We look for the share of Ga replaced by In that brings the lattice parameter a of Al2Ga3Sb5 (Cm) to 7.51 Å, to within 0.01 Å, with PET-OMAD-S calculations run in UPET 0.3.1. Only 0, 16.7, 50, 83.3 and 100 % are available as settings for the runs.

A first calculation at 16.7 % yields 7.56 Å. Too high. With a single point the direction is unknown, so we try 0 %, which gives 7.51 Å. The result is close enough to 7.51 Å, and the search ends here.